## Finding the pressure that gives InCuSn (I4mm) a target density

For InCuSn (I4mm), find the pressure that gives a density of 7.82 g/cm³, to within 0.02 g/cm³. You compute each setting with PBE in VASP 6.6.1. For this task, you pick your runs from 0, 1, 2 and 3 GPa and from nothing else.

Run one uses 0 GPa and returns 7.64 g/cm³. So far the result is too low. We know that pressure raises the density. This tells us which side to search, and the next run uses 2 GPa, which gives 7.90 g/cm³. A straight line through the two latest points meets the target at roughly 1.4 GPa. At 1 GPa, the nearest setting, the result is 7.78 g/cm³. The target of 7.82 g/cm³ lies between the results for 1 GPa and 2 GPa, which are neighbours among the available settings. Neither result falls within the tolerance, so the search ends without a match. The closest is 1 GPa with 7.78 g/cm³, and linear interpolation puts the target at about 1.3 GPa.